For ZnGa2O4 (spinel), the minimum direct gap is to be brought to 2.557 eV within 0.010 eV by choosing the strain along [111] under uniaxial stress. Runs use PBEsol+D3(BJ) in SIESTA. The structures had been relaxed beforehand with PBEsol. Runs are possible only at 0, +1, +2 and +3 %.

A first run is made at +2 %. It gives 2.630 eV. The value is above the target. With only one run the direction is unclear, so +3 % is tried next, giving 2.552 eV. That is within the tolerance, so the search ends here.